The uniaxial stress of InCd3 (Immm) as a function of strain along [100] under uniaxial stress

This section follows a search for the strain along [100] under uniaxial stress at which the uniaxial stress of InCd3 (Immm) equals 1.112 GPa within 0.100 GPa, using PET-MAD-S 1.6 in UPET. Runs exist for -1.6, -0.8, +0.8 and +1.6 % and for no other settings, so the question has to be answered on this grid.

We start at −0.8 % and obtain −0.653 GPa. As more stretching needs more tensile stress, and the present value is too low, the search moves towards +1.6 %. With this setting we obtain 1.058 GPa. This agrees with the target within the tolerance, which concludes the search.